**Looking among films that contain iridium for one with the wanted density of states near the Fermi level**

We want to find, among 10 films that contain iridium, one with a density of states near the Fermi level of 1.28 states/eV per atom, give or take 0.04 states/eV per atom. I calculate the density of states near the Fermi level with PBEsol in VASP for one candidate after the other. From earlier calculations, the mean nearest-neighbour distance of each candidate is already known. Here they are:

| candidate | crystal structure | film | mean nearest-neighbour distance (Å) |
|---|---|---|---|
| MgIr2Si(110) | Heusler | 4.2 Å | 2.5269 |
| NiIrSi2(110) | Pmm2 | 8.9 Å | 2.3273 |
| Al2Ir3Si4(111) | – | 10 Å, Al at the surface | 2.4116 |
| AlIr2Si2(10-10) | P-3m1 | 3.6 Å | 2.3424 |
| CoIr2(0001) | CdI2 type | 19.1 Å | 2.5458 |
| Rh2Ir3(111) | – | 11 Å, Rh at the surface | 2.6681 |
| IrRe3(100) | I4/mmm | 3.9 Å | 2.5087 |
| IrRuGe2(010) | Pmn2_1 | 5.9 Å | 2.4911 |
| PtIrSi2(010) | P2_1/m | 3.5 Å | 2.3499 |
| PtIrSiGe(010) | P2_1/m | 7.2 Å | 2.3772 |

What helps here is that, for films that contain iridium, earlier results show a larger mean nearest-neighbour distance mostly going with a higher density of states near the Fermi level. I picked candidates on that basis.

The first calculation, for Rh2Ir3(111), gave 1.33 states/eV per atom. Since the result is above the target, I moved to a smaller mean nearest-neighbour distance and took CoIr2(0001) (2.5458 Å), which gave 1.27 states/eV per atom. Since that is close enough to 1.28 states/eV per atom, this crystal is the one the search was meant to find, and the search ends after two runs.